**Locating the strain along [0001] under uniaxial stress at which Ga2O3 (R-3c) reaches a target effective hole mass**

Ga2O3 (R-3c): the strain along [0001] under uniaxial stress is sought at which the effective hole mass equals 1.33 mₑ within 0.01 mₑ. Runs use AM05 in VASP 6.6.1. Structures: relaxed with r2SCAN prior to these calculations. The available settings are limited to -2, -1, 0, +1 and +2 %.

The search begins at 0 %, with a result of 1.36 mₑ. The result exceeds the target, but one point does not fix the direction. Second run at -2 %: 1.47 mₑ. The last two runs, joined by a straight line, put the target near +0.5 %. The run at +1 %, the closest setting available, gives 1.33 mₑ. The result lies within tolerance. Total: three runs.

Complete run log, in sequence:

| strain (%) | hole mass (mₑ) |
|---|---|
| 0 | 1.36 |
| -2 | 1.47 |
| 1 | 1.33 |